# Which of the gallium-doped crystals that contain oxygen has the wanted maximum gap near the Fermi level: work so far

Which of the 15 gallium-doped crystals that contain oxygen reaches a maximum gap near the Fermi level of 4.9 eV, within 0.1 eV? We answer this by calculating candidates one at a time with r2SCAN in VASP 6.6.1. Below are the values of change in volume per atom for all candidates, as obtained in earlier calculations.

```json
[
  {"candidate": "ZnSnO3", "crystal structure": "R3c", "defect": "Ga-doped, cell of 40 atoms", "change in volume (%)": -1.39},
  {"candidate": "ScAlO3", "crystal structure": "R32", "defect": "Ga-doped, cell of 40 atoms", "change in volume (%)": 0.80},
  {"candidate": "SrTiO3", "crystal structure": "cubic perovskite", "defect": "Ga-doped, cell of 35 atoms", "change in volume (%)": 0.06},
  {"candidate": "Mg2SiGeO6", "crystal structure": "R3", "defect": "Ga-doped, cell of 40 atoms", "change in volume (%)": 2.09},
  {"candidate": "Mg2SiSnO6", "crystal structure": "R3", "defect": "Ga-doped, cell of 40 atoms", "change in volume (%)": -1.20},
  {"candidate": "Ba2ZnGe2O7", "crystal structure": "P-42_1m", "defect": "Ga-doped, cell of 24 atoms", "change in volume (%)": 0.47},
  {"candidate": "SiGe3O8", "crystal structure": "Pmmm", "defect": "Ga-doped, cell of 36 atoms", "change in volume (%)": 0.85},
  {"candidate": "AlAgO2", "crystal structure": "P6_3/mmc", "defect": "Ga-doped, cell of 32 atoms", "change in volume (%)": 1.19},
  {"candidate": "CaLa2RuO6", "crystal structure": "R-3", "defect": "Ga-doped, cell of 40 atoms", "change in volume (%)": -0.22},
  {"candidate": "KAlSiO4", "crystal structure": "P31c", "defect": "Ga-doped, cell of 42 atoms", "change in volume (%)": 2.35},
  {"candidate": "SiO2", "crystal structure": "P4_2/mnm", "defect": "Ga-doped, cell of 24 atoms", "change in volume (%)": 3.59},
  {"candidate": "GeSnO4", "crystal structure": "P-42_1m", "defect": "Ga-doped, cell of 24 atoms", "change in volume (%)": -1.88},
  {"candidate": "Ba2HfTiO6", "crystal structure": "Fm-3m", "defect": "Ga-doped, cell of 40 atoms", "change in volume (%)": -1.08},
  {"candidate": "Mg3CdO4", "crystal structure": "P-4m2", "defect": "Ga-doped, cell of 32 atoms", "change in volume (%)": 0.48},
  {"candidate": "MgZn2CdO4", "crystal structure": "Amm2", "defect": "Ga-doped, cell of 32 atoms", "change in volume (%)": -1.86}
]
```

A useful guide comes from earlier results for gallium-doped crystals that contain oxygen: where the change in volume per atom is larger, the maximum gap near the Fermi level is mostly larger as well.

The first candidate is Ga-doped SiGe3O8, and its maximum gap near the Fermi level comes out as 3.2 eV. The target lies higher, so we went to a crystal with a larger change in volume per atom: Ga-doped KAlSiO4, at 2.35 %, which gives 4.9 eV. This crystal is the one we were looking for, so the search stops here.